# Adjusting the biaxial strain in the (0001) plane to obtain the required lattice thermal conductivity at 300 K in MgCO3 (R-3c)

For MgCO3 (R-3c), the biaxial strain in the (0001) plane is sought at which the lattice thermal conductivity at 300 K equals 18.85 W/(m K) within 0.10 W/(m K). The search uses PET-MAD-S 1.6+D3(BJ) as implemented in UPET 0.3.1. Runs may be carried out at -1, -0.5, 0, +0.5 and +1 %, and at no other settings.

At 0 %, the starting point, the result is 18.05 W/(m K). The value is too low. With only one point there is no indication of direction, so a second run follows at -0.5 %, giving 18.78 W/(m K). This is within tolerance of the target, so the search ends here.